**Adjusting thickness of a film with (001) faces to set the electron affinity of CaSe (rock salt)**

The aim was an electron affinity of 2.61 eV for CaSe (rock salt), with a tolerance of 0.01 eV, reached by varying the thickness of a film with (001) faces. All runs were done in Quantum ESPRESSO 7.5 at the PBEsol level. Runs were available for 5.9, 8.8, 11.8 and 14.7 Å, and only for these.

A first run was made at 11.8 Å. It gave 2.76 eV. The first value exceeded the target, and a second run at 5.9 Å was needed to find the direction. It gave 2.61 eV. This was within the tolerance, and the search ended after two runs.